## Finding a target longitudinal speed of sound among crystals that contain titanium

This entry searches 11 crystals that contain titanium for a longitudinal speed of sound of 9.462 km/s, within 0.100 km/s. Each candidate is calculated in turn with PET-MAD-S 1.6 in UPET. For all candidates, the mean atomic mass is known in advance. It is listed here.

<table>
<tr><th>candidate</th><th>structure</th><th>mean atomic mass (u)</th></tr>
<tr><td>TiTa2Nb3N6</td><td>P3m1</td><td>64.38</td></tr>
<tr><td>TiAl</td><td>P4/mmm</td><td>37.42</td></tr>
<tr><td>Ti3Mo3C2N4</td><td>P-3m1</td><td>42.63</td></tr>
<tr><td>TiPN3</td><td>Amm2</td><td>24.17</td></tr>
<tr><td>Ti3NbAl2N2</td><td>P3m1</td><td>39.81</td></tr>
<tr><td>Ti3WN4</td><td>P-3m1</td><td>47.93</td></tr>
<tr><td>Zr2HfTiSi4</td><td>Pm</td><td>65.14</td></tr>
<tr><td>ZrTi2NbN4</td><td>Cmmm</td><td>41.99</td></tr>
<tr><td>TiV3Rh12</td><td>Im-3m</td><td>89.73</td></tr>
<tr><td>TiO2</td><td>P3_221</td><td>26.62</td></tr>
<tr><td>TiZnI6</td><td>R-3</td><td>109.33</td></tr>
</table>

Among crystals that contain titanium, those with a higher mean atomic mass mostly have a lower longitudinal speed of sound. The search uses this as a guide.

TiZnI6 is calculated first. It gives 2.788 km/s. The result is below the target. The next candidate should have a lower mean atomic mass. TiPN3, at 24.17 u, gives 9.453 km/s. The target is met by TiPN3, whose value is 9.453 km/s.